The share of Mg replaced by Ga at which MgTe (wurtzite) attains a prescribed lattice parameter a

The target is a lattice parameter a of 4.573 Å for MgTe (wurtzite), with a tolerance of 0.003 Å. The share of Mg replaced by Ga is varied between runs, each calculated with PBEsol in VASP 6.6.1. At settings other than 0, 5.56, 12.5 and 25 %, no runs could be done.

At 0 %, the first calculation yields 4.562 Å.

At the outermost setting the first result falls short of the target. The remaining candidates all lie on one side of it, so 12.5 % follows, with the result 4.573 Å. This result is close enough to the target of 4.573 Å, so the search stops here, after two runs in total.